The aim was to identify, among 10 crystals of space group P3m1, a crystal whose density of states near the Fermi level is 0.478 states/eV per atom to within 0.010 states/eV per atom, with each candidate calculated in turn by optPBE-vdW in VASP.

For each candidate, the table below gives the volume per atom obtained in earlier calculations.

```
candidate   volume per atom (Å³)
Al3NiCuRu                 13.118
TiTa3N2                   13.362
Ta3NbN2                   13.710
Ru2SiGe3                  17.562
Ta3VN2                    12.972
SiGe3Sn2                  27.528
Al3NiIrRu                 13.257
ScInGe2Te5                30.353
Ta3MoN2                   13.391
Al3CoNiRu                 12.518
```

Since earlier results for crystals of space group P3m1 show that a larger volume per atom mostly goes with a lower density of states near the Fermi level, the candidates are chosen with this in mind. For the first candidate, Al3NiCuRu, the calculation gives 0.525 states/eV per atom. Being too high, this led us to a candidate with a larger volume per atom, namely Ta3NbN2 (13.710 Å³), for which the calculation gives 0.442 states/eV per atom. Since the result falls short of the target, we moved to a smaller volume per atom and calculated Al3NiIrRu (13.257 Å³), obtaining 0.477 states/eV per atom. As this value agrees with 0.478 states/eV per atom within the tolerance, this is the crystal sought, and the search ends here.